The aim is to find, among 8 crystals of two elements, a crystal whose band gap comes to 1.5 eV within 0.3 eV. The band gap of one candidate at a time is calculated with QSGW in VASP. The crystal structures used here had already been relaxed with r2SCAN+rVV10 before these calculations were run. Before any calculation of the target property, the mean atomic mass of every candidate was already available, as listed below.

```
candidate	mean atomic mass (u)
SnC (P6_3/mmc)	65.36
PbS2 (P6_3mc)	90.44
BN (zinc blende)	12.41
BN (NiAs type)	12.41
CoCl2 (CdI2 type)	43.28
ZrS2 (P6_3mc)	51.78
GeS (Pnma)	52.34
CoCl2 (R-3m)	43.28
```

Earlier results for crystals of two elements show that those with a higher mean atomic mass mostly have a smaller band gap, and this guided the choice of candidates.

For ZrS2, the first crystal tried, the result is 2.2 eV. That result is too high, so the next candidate is a crystal with a higher mean atomic mass: GeS, whose mean atomic mass is 52.34 u. It gives 1.7 eV. This crystal is therefore the one the search was looking for, found after two runs.